Which biaxial strain in the (001) plane brings the volume per atom of SrTiZnNi2 (Amm2) to 18.21 Å³ within 0.04 Å³? r2SCAN runs in VASP decide it. Runs are possible only at -2, -1, 0, +1 and +2 %.

At 0 % the result is 18.37 Å³. The value is too high. Since stretching a crystal usually gives it more volume, the next setting is -2 %, which gives 18.02 Å³.

A straight line through the last two runs reaches the target near -0.9 %. The nearest available setting is -1 %, which gives 18.19 Å³. The target of 18.21 Å³ is met within tolerance, so the search stops here.